### Searching among crystals of space group R3m for a prescribed band gap

This search targets a band gap of 2.116 eV, within 0.070 eV, among 10 crystals of space group R3m. Each candidate is calculated separately with HSE06 in PySCF. Prior relaxation of the structures used PBE. The table lists each candidate with its known mean atomic mass.

| candidate | mean atomic mass (u) |
|---|---|
| AlInP2 | 51 |
| BaPbTeSe | 138 |
| Si6GeSn | 45 |
| BaTiO3 | 47 |
| Pb4TeSeS2 | 137 |
| CdPbTeSe | 132 |
| Al2AsP | 40 |
| Sn2Pb2SeS3 | 103 |
| InAlSb2 | 96 |
| Al2SbP | 52 |

For crystals of space group R3m, a smaller band gap has mostly been found together with a higher mean atomic mass, and the selection relies on this.

The search begins with BaPbTeSe. Its calculated band gap is 1.993 eV. The value is too low. Next comes CdPbTeSe, with a lower mean atomic mass of 132 u, giving 0.456 eV. The rule of thumb fails for CdPbTeSe, whose result moved away from the target. The mean atomic mass alone does not decide the outcome. Since the value lies below the target, we choose Al2SbP, a crystal with a lower mean atomic mass (52 u). It returns 0.950 eV. Since the value lies below the target, we choose Al2AsP, a crystal with a lower mean atomic mass (40 u). It returns 2.121 eV. The search concludes with this crystal, which matches the target.